For Rb2S (antifluorite), an electronic permittivity of 3.26 is targeted, with a tolerance of 0.01. The pressure is varied, and each setting is calculated with PBE+D3(BJ) in Quantum ESPRESSO. Only the settings 0, 1, 2 and 3 GPa are accessible in the calculations.

Starting at 0 GPa, the calculation returns 3.20. The first run was made at an extreme setting. Its result was too low. This left only the settings on one side as candidates. The next choice was 1 GPa, which gave 3.23.

Following a straight line through the two latest results, the target should lie near 2.0 GPa. The run is made at 2 GPa and yields 3.27. This result lies within the tolerance, so the search ends here.